This section asks what share of Si replaced by Ge brings the lattice parameter a of Si (Ia-3) to 6.885 Å. A tolerance of 0.020 Å applies, and the calculations use LDA in SIESTA 5.4.2. No settings other than 0, 25, 62.5, 87.5 and 100 % can be run.

A first run at 62.5 % gives 6.795 Å. Since the value is too low and one run gives no trend, a further run follows at 87.5 %. It gives 6.889 Å. This meets the target of 6.885 Å within the tolerance. Two runs were needed in total. Interpolation between the calculated points gives about 86.4 % for a value of exactly 6.885 Å.